**Which of the crystals of three elements has the wanted transverse speed of sound**

The task is to find, among 14 crystals of three elements, a crystal with a transverse speed of sound of 4.40 km/s, give or take 0.09 km/s. We compute the candidates one by one with PBEsol in VASP.

Here is the volume per atom of each candidate, taken from earlier calculations.

```
candidate         volume per atom (Å³)
ScPb3Se4 (Pm-3m)                26.576
Li2SiO3 (Cmc2_1)                 9.827
CaZn2P2 (P-3m1)                 18.533
In4As3P (Pmm2)                  27.533
Ga4Sb3P (Pmm2)                  26.198
MgZnSe2 (P-6m2)                 23.198
KTaO2 (P6_3/mmc)                12.413
Ga4SbAs3 (P-43m)                24.119
SnSb2O6 (P-31m)                 14.258
CdCN2 (R-3m)                    13.109
Lu2Hf2O7 (Fd-3m)                12.249
AgInTe2 (P-4m2)                 33.014
ZnCo3C (Pm-3m)                  10.014
ScIn2N3 (P-3m1)                 12.106
```

Earlier results show a trend for crystals of three elements. A larger volume per atom usually comes with a lower transverse speed of sound. We choose candidates with this in mind. The search begins with Lu2Hf2O7. The result is 3.20 km/s. The value is below the target. We move to a smaller volume per atom and try Li2SiO3 (9.827 Å³), which gives 4.46 km/s. This crystal fits, and the search is done after two runs.